## Solution: tuning the volume per atom of CdS (zinc blende) through the share of S replaced by Se

The task is to find the share of S replaced by Se that brings the volume per atom of CdS (zinc blende) to 24.7 Å³ within 0.2 Å³. I use PET-OMAD-S in UPET 0.3.1 for each run. The settings available to me are 0, 25, 50, 75 and 100 %, and nothing in between.

At 75 % I obtain 27.3 Å³. Too high. I need a second run to see which way to move, and at 25 % I obtain 25.5 Å³. A straight line through the last two runs reaches the target at about 3 %. The nearest available setting is 0 %, which gives 24.7 Å³. This is within the tolerance, so the search ends here after three runs.

Here is the full list of runs, kept in the order I ran them.

```
share replaced (%)  volume per atom (Å³)
75                                  27.3
25                                  25.5
0                                   24.7
```